Among 11 crystals of space group R-3m that contain arsenic, a crystal with a density of states near the Fermi level of 1.171 states/eV per atom, within 0.020 states/eV per atom, was sought by calculating the density of states near the Fermi level of one candidate after another with PBEsol in GPAW 26.7.0.

For each candidate, the volume per atom had already been calculated. These values are as follows.

```
candidate  volume per atom (Å³)
Ru6GeAs                  13.818
Cd6BiAs3                 25.816
Rh4SnAs                  16.664
Cu6AsP3                  15.537
FeNiAs4                  15.659
Rh4SiAs                  14.871
Rh4SbAs                  16.553
SrCd2As2                 25.634
Rh4PbAs                  17.247
LiSn2As2                 22.816
TaNbAs2                  17.707
```

Among crystals of space group R-3m that contain arsenic, a larger volume per atom has in earlier results mostly gone with a lower density of states near the Fermi level, which served as a guide in choosing the next candidate. A calculation for Rh4SbAs, the first candidate, yields 0.395 states/eV per atom. Since the value falls short of the target, the next candidate is Ru6GeAs, whose volume per atom is smaller at 13.818 Å³. Its result is 1.157 states/eV per atom. This crystal is therefore the one that was sought, and the search ended there.